## A worked search through crystals of space group R3m that contain selenium for a given formation energy

The question is which of 14 crystals of space group R3m that contain selenium has a formation energy of −0.20 eV/atom, within 0.03 eV/atom. It is answered by calculating the formation energy of the candidates one by one, with PET-OMAD-S in UPET 0.3.1. The mean atomic mass of each candidate is already known and is listed in the following table.

```
candidate    mean atomic mass (u)
Ge4PbTe2Se3                 98.98
Sn2Pb5Se2S5                113.69
MgPb4Te2Se3                134.52
Cd8TeSe4S3                  89.93
Mg3Zn4Se5S2                 56.67
Cd5SeS4                     76.93
ZnHg7Te5Se3                146.53
Mg3Hg4Se5S2                 95.30
Mg3Cd4Se5S2                 70.11
Zn5Te3Se2                   86.76
Hg5Te2Se2S                 144.82
AgSbTeSe                   109.05
AuBiTeSe                   153.13
MgSnSeS                     63.51
```

Among crystals of space group R3m that contain selenium, a higher mean atomic mass has mostly been found together with a higher formation energy in earlier results. The search is guided by this rule.

The search is started with Mg3Zn4Se5S2. Its formation energy comes out as −0.94 eV/atom. The value is too low. The next candidate is therefore MgPb4Te2Se3, whose mean atomic mass of 134.52 u is higher, and −0.58 eV/atom is found for it. The result lies below the target. For this reason AuBiTeSe is taken next, as its mean atomic mass is higher (153.13 u). A value of −0.12 eV/atom is obtained. If a straight line is drawn through the last two results, the target is expected at a mean atomic mass of about 149.89 u. The closest candidate left is ZnHg7Te5Se3 (146.53 u), for which −0.18 eV/atom is obtained. A value of −0.18 eV/atom is found for ZnHg7Te5Se3, which is close enough to −0.20 eV/atom. The search ends here, after four runs.